## Finding the biaxial strain in the (100) plane that gives Si5GeN8 (I-4) the wanted minimum direct gap

For Si5GeN8 (I-4), we search for the biaxial strain in the (100) plane that gives a minimum direct gap of 3.47 eV, with a tolerance of 0.01 eV. The calculations use LDA in GPAW. Structure relaxation was done beforehand, using PBE. You can pick from 0, +0.75, +1.5 and +2.25 %, and no other settings are possible for the runs.

The first run, at 0 %, gives 3.61 eV. The first run, at the outermost setting, gave a value that is too high. With that, the search can only move in one direction. Next comes +1.5 %, with a result of 3.47 eV. This is within the tolerance of the target, so the search stops here.